Among 9 crystals of space group P4/mmm that contain cobalt, a crystal with a Fermi velocity of 3.78 ×10⁵ m/s, within 0.04 ×10⁵ m/s, was sought by calculating the Fermi velocity of one candidate after another with LDA in Quantum ESPRESSO 7.5.

The table below gives the known mean atomic mass of every candidate.

```
candidate  mean atomic mass (u)
Al2CoNi                    42.9
CoPd                       82.7
Fe2CoNi                    57.3
In2CoNi                    86.8
TaAlCo2                    81.4
TaCo2Cu                    90.6
NbAlCo2                    59.4
AlCo2Mo                    60.2
AlCo2W                     82.2
```

For crystals of space group P4/mmm that contain cobalt, earlier calculations indicate that the Fermi velocity is mostly higher where the mean atomic mass is higher. The search made use of this. Starting with Fe2CoNi, the calculation gives a Fermi velocity of 2.40 ×10⁵ m/s. Too low a value calls for a higher mean atomic mass, so In2CoNi, with 86.8 u, follows and gives 4.23 ×10⁵ m/s. From the last two results, a linear estimate points to a mean atomic mass of about 79.5 u. Among the crystals not yet calculated, TaAlCo2 lies nearest, at 81.4 u, and gives 3.79 ×10⁵ m/s. This crystal is therefore the one that was sought, and the search ended there.